### Screening crystals of space group Pmmn for a specified Young's modulus

Among 12 crystals of space group Pmmn, a crystal is sought with a Young's modulus of 253 GPa, within a tolerance of 10 GPa. The Young's modulus of each candidate is calculated in turn with MACE-MPA-0, using MACE. The candidates, together with their mean nearest-neighbour distances from earlier calculations, are listed below.

```
candidate  mean nearest-neighbour distance (Å)
CrAl2N3                                 2.0180
AuPd3Pt                                 2.7971
BaSrCuO3                                2.1861
TiAgPd2                                 2.7844
Pb2SeS                                  3.0260
LiSbSe2                                 2.7611
SiGeSn2O8                               1.8781
HfNbN2                                  2.2313
TiAlN2                                  2.0413
Cs3AgGe4                                3.0301
HfVN2                                   2.1512
CrNi3                                   2.4872
```

Earlier results for crystals of space group Pmmn show that those with a larger mean nearest-neighbour distance mostly have a lower Young's modulus, and this guides the choice of candidates. For AuPd3Pt, the first candidate, the calculation yields 134 GPa. Being too low, this value points to a crystal with a smaller mean nearest-neighbour distance. CrNi3, with 2.4872 Å, is calculated next and gives 259 GPa. This identifies the crystal sought, and the search concludes after two runs.